Calculations with vdW-DF-cx in SIESTA 5.4.2 were used to find the biaxial strain in the (110) plane that brings the density of MgO (rock salt) to 3.402 g/cm³ within 0.010 g/cm³. Within this data set, the setting takes the values 0, +1.2, +2.4 and +3.6 % only.

At 0 %, the first calculation yields 3.462 g/cm³. The result is too high. The side of the next step is fixed by the fact that stretching a crystal usually lowers its density, and the run at +1.2 % gave 3.395 g/cm³. The result agrees with the target of 3.402 g/cm³ within the tolerance, so no further runs were made. The setting that would give exactly 3.402 g/cm³, interpolated between the runs, is about +1.07 %.